This entry records a search over biaxial strain in the (0001) plane for SrCa2As2 (P-3m1). The target is a volume per atom of 30.58 Å³, within 0.06 Å³, and each run is an r2SCAN+D3(BJ)-ATM calculation in the unnamed plane-wave code. The available runs cover -2.4, -1.2, 0, +1.2 and +2.4 % and nothing in between.

The first run, at 0 %, gives 30.10 Å³. With the value too low, I used what is known from physics: stretching a crystal usually gives it more volume. That pointed me to +1.2 %, and the run gave 30.38 Å³. By a linear estimate from the last two runs, the target lies near +2.1 %. I run the closest available setting, +2.4 %, and get 30.59 Å³. That is close enough, so no further runs were needed.